This search looked for a crystal among 12 crystals of three elements with an effective electron mass of 0.460 mₑ, within 0.020 mₑ. The effective electron mass was computed one candidate at a time, with r2SCAN+D4 in the unnamed plane-wave code. Before the search, the band gap of each candidate was collected from earlier calculations:

| candidate | structure | band gap (eV) |
|---|---|---|
| Mg6SeS5 | P-62m | 3.9 |
| B6P5N | P31m | 1.0 |
| In3AsP2 | I-4m2 | 0.7 |
| Ga2BP3 | Imm2 | 1.0 |
| Cu3AgBr4 | P-43m | 0.8 |
| BiSbSe3 | R3m | 0.4 |
| Al2TeS2 | I4_1md | 3.1 |
| MgHg3S4 | P3m1 | 0.4 |
| Al2AsP | P2_1/m | 0.6 |
| Ga2TeSe | P-6m2 | 0.7 |
| InCuBr4 | P2/m | 0.7 |
| BaCaO4 | P2_1/c | 3.5 |

The choice was guided by earlier results for crystals of three elements, in which a larger band gap was mostly found together with a larger effective electron mass. For the first candidate, BaCaO4, the effective electron mass was 0.849 mₑ. To bring the value down, a candidate with a smaller band gap was needed. The choice was B6P5N, at 1.0 eV, and its result was 0.324 mₑ. This was too low, so a crystal with a larger band gap was chosen next: Al2TeS2, whose band gap was 3.1 eV. It gave 0.463 mₑ. The result for Al2TeS2 was 0.463 mₑ, which met the target of 0.460 mₑ. The search took three runs.